Adjustment of biaxial strain in the (001) plane to obtain a given in-plane stress in Ba2IrO4 (I4/mmm)

This section determines the biaxial strain in the (001) plane at which the in-plane stress of Ba2IrO4 (I4/mmm) reaches -2.4 GPa, within 0.5 GPa. The question is answered by calculations with PET-OMat-S in UPET 0.3.1. Only the settings -2, -1, +1 and +2 % are accessible to calculation.

An initial calculation at +2 % yields 3.7 GPa. The result so far is too high. The relation that more stretching needs more tensile stress determines the side on which the search continues, and the calculation at +1 % yields 2.0 GPa. A linear estimate based on the last two results places the target near -1.6 %. The run is therefore made at -2 %, the closest available setting, and yields -5.7 GPa. According to a linear estimate from the last two runs, the target lies at about -0.7 %. The calculation is carried out at -1 %, the nearest available setting, and produces -2.6 GPa. The value falls within the accepted tolerance, which brings the search to an end after four runs.